### Required share of Ge replaced by Si for a target formation energy in Pd2Ge (P-62m)

Task: find the share of Ge replaced by Si at which the formation energy of Pd2Ge (P-62m) reaches -0.7664 eV/atom, within 0.0090 eV/atom. Calculations use PBEsol in VASP. The calculations cover 0, 33.3, 66.7 and 100 %. No other settings are available.

We begin at 66.7 % and get -0.7123 eV/atom. Above target. We try 33.3 % to learn which way to move. It gives -0.6310 eV/atom.

By a straight line through the last two results, the target lies at about 89 %. Closest setting: 100 %. It gives -0.7601 eV/atom. This is within the tolerance. The search ends after three runs.